We searched 9 crystals that contain sulfur for an effective hole mass of 1.689 mₑ (within 0.060 mₑ). The effective hole mass of each candidate was computed in turn with EV93 in VASP. Structural relaxation was carried out separately, with HSE06, ahead of these calculations.

Earlier calculations give the band gap for every candidate, as summarised in the following table.

\begin{tabular}{lr}
\hline
candidate & band gap (eV) \\
\hline
ZnGa4As4S (R3m) & 1.07 \\
Zn2HgS3 (P1) & 1.18 \\
Sc4ZnAs4S (R3m) & 1.61 \\
Li2SeC2SN2 (P1) & 4.46 \\
AlGaAg2S4 (P222\_1) & 2.11 \\
AlGaAg2S4 (I-4) & 2.15 \\
Sc2TeS2 (Immm) & 1.09 \\
ZnIn4As4S (R3m) & 0.36 \\
ZnAl4As4S (R3m) & 1.94 \\
\hline
\end{tabular}

In earlier results for crystals that contain sulfur, candidates with a larger band gap mostly also had a larger effective hole mass, so we let the band gap steer the search.

The search starts with ZnAl4As4S, which gives 0.354 mₑ. Since the value is too low, the next candidate should have a larger band gap. We chose AlGaAg2S4 (I-4), with 2.15 eV, and found 0.940 mₑ. The result falls short of the target, which points to a larger band gap. We therefore take Li2SeC2SN2 (4.46 eV) and obtain 1.724 mₑ. The result falls within the tolerance, so this is the crystal the search was after.